This entry searches for the share of Sn replaced by Ti at which SiSnS4 (P-4m2) has a mean nearest-neighbour distance of 2.2280 Å, within 0.0020 Å. All runs use PBE+D3(BJ) in the unnamed code. Runs are available only at 0, 25, 50, 75 and 100 %.

At 50 %, the first run gives 2.2322 Å.
Too high. A second run at 0 % shows which way to go. It gives 2.2949 Å.
That step went the wrong way. The next run is at 100 % instead. It gives 2.2157 Å.
The last two runs, joined by a straight line, point to about 84 %. The closest available setting is 75 %, which gives 2.2226 Å.
Settings 50 % and 75 % bracket the target of 2.2280 Å. Both miss the tolerance. 50 % comes closest, with 2.2322 Å. The target would be reached at about 61 % on a straight line between them.

All runs are listed below in the order in which they were made.

| share replaced (%) | mean nearest-neighbour distance (Å) |
|---|---|
| 50 | 2.2322 |
| 0 | 2.2949 |
| 100 | 2.2157 |
| 75 | 2.2226 |